## Thickness of a film with (110) faces and the density of states near the Fermi level of FeSi (CsCl type)

The goal is the thickness of a film with (110) faces at which FeSi (CsCl type) has a density of states near the Fermi level of 0.25 states/eV per atom, to within 0.02 states/eV per atom. Runs use r2SCAN+rVV10 in VASP 6.6.1. Structure relaxation was done earlier, with r2SCAN. Only the settings 5.8, 9.7, 13.5 and 17.4 Å are available for runs.

We start at 5.8 Å and obtain 0.65 states/eV per atom.
13.5 Å is tried next and gives 0.28 states/eV per atom. It was the only direction left, because the first run used an extreme setting and its value was too high.
This moves toward the target without reaching it. Going on to 17.4 Å gives 0.24 states/eV per atom.
This is within the tolerance, so the search ends.

The runs discussed on this page are summarised in the table below, in the order they were made.

| thickness (Å) | DOS within 0.2 eV of the Fermi level (states/eV per atom) |
|---|---|
| 5.8 | 0.65 |
| 13.5 | 0.28 |
| 17.4 | 0.24 |